### Control of strain normal to the plane in Al2Cu (antifluorite) by biaxial strain in the (001) plane

We determine the biaxial strain in the (001) plane at which the strain normal to the plane of Al2Cu (antifluorite) reaches -2.17 % to within 0.20 %, using PBEsol calculations in GPAW 26.7.0. No settings other than -3, -1.5, +1.5 and +3 % were included in the calculations.

An initial run at -1.5 % yields 1.31 %.

The result to date is too high. It is established that a crystal that is stretched in a plane usually gets thinner across it, so the search continues with +1.5 %, for which a value of -1.23 % is obtained.

A linear estimate from the two latest runs gives approximately +2.6 %. Running at the nearest available setting, +3 %, yields -2.13 %.

This value meets the target within the tolerance, and no further calculations are required.